The density of PtTe2 (CdI2 type) as a function of the biaxial strain in the (10-10) plane

Using the unnamed code with PBE, we search for the biaxial strain in the (10-10) plane at which the density of PtTe2 (CdI2 type) equals 9.618 g/cm³ to within 0.010 g/cm³. For this question, results are available only for -1.5, -1, -0.5 and 0 %.

We start with 0 % and obtain 9.575 g/cm³. We know that stretching a crystal usually lowers its density. With the current value too low, this points to −0.5 % as the next setting, and the run there gives 9.648 g/cm³. No available setting meets the target of 9.618 g/cm³. It lies between the results for the neighbouring settings −0.5 % and 0 %, yet both miss it by more than the tolerance. The best we can offer is −0.5 %, which gives 9.648 g/cm³, and a linear interpolation puts the target at roughly −0.29 %.